Our goal here: a strain normal to the plane of −0.893 % for HfO2 (Pnma), within 0.200 %, by choosing the right biaxial strain in the (001) plane. All runs are done with PBEsol in the unnamed plane-wave code. Runs can only be done at the following settings: -2.4, -1.2, +1.2 and +2.4 %.

The first setting is +2.4 %, which gives −1.986 %.

A value that is too low has to be corrected, and because a crystal that is stretched in a plane usually gets thinner across it, the correction means going to −1.2 %. That run gives 1.004 %.

Fitting a straight line to the last two points gives about +1.1 %. The closest setting we can use is +1.2 %, with a result of −0.991 %.

The result lies within the tolerance, which completes the search.